Aim: the share of Si replaced by Ge that brings the density of SiPbC2 (P-4m2) to 7.80 g/cm³, within 0.03 g/cm³. Method: PET-OMat-S in UPET. The set of settings I can compute is fixed to 0, 25, 50, 75 and 100 %, and no other setting can be checked.

I start at 50 %. The result is 7.97 g/cm³. The result exceeds the target. To see which way to move, I make a second run at 0 %, which gives 7.64 g/cm³. Drawing a straight line through the last two runs puts the target at roughly 24 %. I take 25 %, the nearest available, and get 7.81 g/cm³. That meets the target of 7.80 g/cm³ within the tolerance, and the search ends after three runs.